## Target mean nearest-neighbour distance of PbBi6Te10 (R-3m): scan over biaxial strain in the (0001) plane

The question was at which biaxial strain in the (0001) plane the mean nearest-neighbour distance of PbBi6Te10 (R-3m) would come to 3.0995 Å, with a tolerance of 0.0010 Å. Calculations with PBE+D3(BJ) in Quantum ESPRESSO 7.5 were used to answer it. Runs were limited to -2.25, -1.5, -0.75 and 0 %, and the answer was sought among these settings only.

Starting at 0 %, the calculation returned 3.1132 Å. The value at that point was too high. Since stretching a crystal usually moves its atoms apart, the next run used -0.75 %, which gave 3.1064 Å. A straight line through the last two runs reached the target at about -1.51 %. The nearest available setting was -1.5 %, which gave 3.1000 Å. With this result inside the tolerance, the search was complete after three runs.